**Screening of crystals that contain hafnium for a target band gap**

Among 10 crystals that contain hafnium, a crystal with a band gap of 3.01 eV, within 0.20 eV, is sought. Candidates are calculated one after the other with r2SCAN in the unnamed code. All calculations were performed on structures previously relaxed with PBE.

Each candidate is listed below with its mean atomic mass, which was known beforehand.

```
candidate   structure  mean atomic mass (u)
HfTiSi2        P2_1/m                  70.6
HfTiO4           C2/m                  48.4
Zr2HfSiO8        Cmmm                  43.1
ZrHfO4             Pc                  55.6
ZrHf3N2            Cc                 109.1
HfNb3S8         I-42m                  59.5
HfSi2            Fddd                  78.2
SrHfO3         I4/mcm                  62.8
HfTa3Nb2N6         Cm                  82.6
HfTiNi2Sn2     Pmn2_1                  96.9
```

For crystals that contain hafnium, it is known from earlier results that a higher mean atomic mass mostly goes with a smaller band gap. Candidates are chosen with this in mind. A first calculation was made for HfSi2, giving 0.00 eV. To bring the result up, a candidate with a lower mean atomic mass is needed. The next calculation is for HfTiO4, with a mean atomic mass of 48.4 u, and gives 3.13 eV. This crystal is therefore taken to be the one sought, and the search is concluded after two runs.